The question was which of 10 crystals that contain calcium has a bulk modulus of 70.6 GPa, to within 5.0 GPa. I calculated the bulk modulus for one candidate at a time with SevenNet-0 in SevenNet 0.13.0.

Here are the formation energies of the candidates, as known from previous calculations:

```
candidate           formation energy (eV/atom)
CaCuAuSn2 (P-1)                         −0.420
Sr2CaO3 (P-3m1)                         −2.814
CaSe (rock salt)                        −2.032
Ca2AuBrO2 (R-3m)                        −2.084
CaCuAuSn2 (P1)                          −0.415
SrCaGe2O6 (P4/mmm)                      −2.222
Ca2SO (P4/mmm)                          −2.316
CaGaAsO (P6_3mc)                        −1.568
Ca4BiSbO (Cmcm)                         −1.588
SrCaRu2O6 (Imm2)                        −1.802
```

Among crystals that contain calcium, a higher formation energy usually goes with a lower bulk modulus, at least in earlier results. That steered which candidates I picked.

For Ca4BiSbO, the first candidate, the bulk modulus came out as 42.4 GPa.

That is too low, so the next candidate had a lower formation energy: Ca2AuBrO2, at −2.084 eV/atom. It gave 57.6 GPa.

Going by a straight line through the last two results, the target should lie at a formation energy near −2.508 eV/atom. I chose Ca2SO (−2.316 eV/atom), the closest of those not yet tried, and got 67.2 GPa.

So this is the crystal in question, and the search ended after three runs.